Target: volume per atom of HfNb3O8 (Pmmm) equal to 11.917 Å³, within 0.006 Å³. The strain along [100] under uniaxial stress needed is found from PET-OMAD-S calculations in UPET. Runs are possible only at the following settings: -2, -1, 0, +1 and +2 %.

At 0 %, 11.889 Å³ is obtained.
Result so far: too low. It is known that stretching a crystal usually gives it more volume. Accordingly, +1 % was run next and gave 11.918 Å³.
This is within the tolerance, and the search ends.
For exactly 11.917 Å³, interpolation between runs gives about +0.97 %.